**A search among crystals of three elements for a given refractive index**

To find a crystal among 10 crystals of three elements whose refractive index equals 1.50 within 0.04, we calculated the refractive index candidate by candidate using PBE in VASP 6.6.1. The candidates and their band gap, taken from earlier calculations, are summarised in the following table.

| candidate | band gap (eV) |
|---|---|
| Cs4IBr3 (Im-3m) | 3.981 |
| NaNO3 (R3m) | 2.590 |
| NaClO4 (Cmcm) | 5.439 |
| Mg3Se2S (P3m1) | 2.590 |
| Al5InP6 (P31m) | 1.868 |
| HfTiO4 (P4/nbm) | 2.915 |
| CsTlBr2 (P-3m1) | 3.144 |
| ScAlN2 (P-4m2) | 2.156 |
| Si3GeO8 (Immm) | 3.519 |
| InTlF6 (R-3) | 2.675 |

The choice of candidates was guided by earlier results for crystals of three elements, in which a larger band gap mostly goes together with a lower refractive index.

The initial calculation, for CsTlBr2, gives 1.81.

This is above the target, so we turned to a crystal with a larger band gap, namely Si3GeO8 (3.519 eV), which gives 1.92.

The value for Si3GeO8 departs further from the target, against the expected trend, so the band gap evidently does not determine the outcome on its own. We nevertheless continued the search. As the value lies above the target, the search continued with Cs4IBr3, which has a larger band gap of 3.981 eV and gives 1.73.

The value exceeds the target, and we therefore selected NaClO4, whose band gap of 5.439 eV is larger. Its calculation gives 1.47.

This crystal is therefore the one sought, and the search ended after four runs.